Density of TiNbN2 (P4/mmm) as a function of strain along [110] under uniaxial stress

The question is at which strain along [110] under uniaxial stress the density of TiNbN2 (P4/mmm) reaches 6.84 g/cm³, within 0.01 g/cm³. I answered it with PBE calculations in CP2K. Any run would have to use one of -1, -0.5, 0, +0.5 and +1 %.

I started at +0.5 %. That gives 6.81 g/cm³. The current value is too low. The relevant fact here is that stretching a crystal usually lowers its density. Following it, the next setting is -0.5 %. That run gives 6.86 g/cm³. The linear estimate from the last two runs is about -0.10 %. I used 0 %, the closest setting, and got 6.84 g/cm³. This hits the target: 0 % gives 6.84 g/cm³.